The pressure required for the volume per atom of MgS (rock salt) to reach 17.3 Å³, within a tolerance of 0.1 Å³, is located by a series of PBE runs in VASP 6.6.1. The search was confined to the discrete settings 0, 2.5, 5 and 10 GPa.

At 0 GPa, a value of 17.8 Å³ is obtained.

2.5 GPa was tried next, because the value so far was too high and pressure lowers the volume per atom. It gave 17.3 Å³. This result is within the tolerance, so the search was concluded.